We search 10 crystals of space group Pm that contain nitrogen for a crystal with a band gap of 0.58 eV, accepting deviations up to 0.06 eV. Each candidate is calculated separately with PBE in VASP 6.6.1.

The candidates are listed below together with their mean atomic mass, which is known beforehand.

```json
[
  {"candidate": "Al3BN4", "mean atomic mass (u)": 18.47},
  {"candidate": "Zr2Hf4C3N3", "mean atomic mass (u)": 81.21},
  {"candidate": "GaInN2", "mean atomic mass (u)": 53.14},
  {"candidate": "Si2PbN4", "mean atomic mass (u)": 45.63},
  {"candidate": "Si3GePb2N8", "mean atomic mass (u)": 48.81},
  {"candidate": "AlGa5As5N", "mean atomic mass (u)": 63.68},
  {"candidate": "HfSi3Pb2N8", "mean atomic mass (u)": 56.37},
  {"candidate": "Si4GePbN8", "mean atomic mass (u)": 36.02},
  {"candidate": "AlGa3In4AsN7", "mean atomic mass (u)": 54.28},
  {"candidate": "YScAl4N6", "mean atomic mass (u)": 27.15}
]
```

Earlier results for crystals of space group Pm that contain nitrogen show that those with a higher mean atomic mass mostly have a smaller band gap, and this guides the choice of the next candidate.

The search starts with AlGa5As5N, whose band gap is calculated to be 0.00 eV. To raise the value toward the target, a crystal with a lower mean atomic mass is chosen next: HfSi3Pb2N8, at 56.37 u, which gives 0.45 eV. The straight line through the last two results hits the target near 54.26 u in mean atomic mass. Of the crystals left, AlGa3In4AsN7 is nearest, with 54.28 u. It comes out at 0.00 eV. For AlGa3In4AsN7 the result departs from the target instead of approaching it, so the mean atomic mass cannot be all that matters. The search goes on from here. Because the last result is too low, we move to Si2PbN4, whose mean atomic mass of 45.63 u is lower. The calculation yields 0.80 eV. By a straight line through the last two results, the target lies near a mean atomic mass of 48.01 u. Si3GePb2N8 comes closest among the rest (48.81 u) and gives 0.61 eV. The crystal therefore matches the target within the tolerance and is the one the search was looking for.